Which of 14 crystals that contain molybdenum has a formation energy of -2.0982 eV/atom, within 0.0800 eV/atom? To answer this, we calculate the formation energy of one candidate after another with PBE in VASP. The mean nearest-neighbour distance of each candidate is known from earlier calculations and is listed in the following table.

```
candidate   structure  mean nearest-neighbour distance (Å)
CoMo2S4          C2/m                               2.3323
CrMoC2           R-3m                               2.1059
TaWMo2P4         Pmm2                               2.4753
Hf2WMoN4        P-6m2                               2.1899
AlCuMo2        P4/mmm                               2.6268
VMo2Si6          Fmmm                               2.5887
CoMoSiGe         Pmm2                               2.5049
Ir2MoB4          Immm                               2.0246
ZrMoO4F2         Pmmm                               1.9324
Ir3Mo7           P3m1                               2.7569
VMoO5            I4mm                               1.8221
Co2NiMoSi8        R3m                               2.3125
Ta3CrMo2N6       C2/m                               2.1624
Al2Mo        I4_1/amd                               2.6410
```

Among crystals that contain molybdenum, a larger mean nearest-neighbour distance has mostly gone together with a higher formation energy in earlier results. We use this tendency to choose among the candidates.

The search starts at CoMoSiGe, whose calculated formation energy is -0.1007 eV/atom. The result exceeds the target. We therefore turn to VMoO5, whose mean nearest-neighbour distance is smaller at 1.8221 Å, and obtain -2.0458 eV/atom. The value is within the tolerance of the target, and this crystal is the one sought.